InAgS2 (R-3m): finding the pressure that gives a chosen density

We seek the pressure at which the density of InAgS2 (R-3m) comes to 6.518 g/cm³, within 0.050 g/cm³. Each run is a calculation with PET-MAD-S 1.6 in UPET 0.3.1. Runs are possible at 0, 4, 8 and 16 GPa and at no other setting.

We begin at 16 GPa. The result is 6.931 g/cm³. The value so far is too high. It is known that pressure raises the density. The next setting is therefore 4 GPa, on the side this points to. It gives 6.259 g/cm³. A linear estimate from the last two runs puts the target near 8.6 GPa. We run at 8 GPa, the closest available setting, and obtain 6.510 g/cm³. This value is close enough to the target of 6.518 g/cm³. No further run is needed.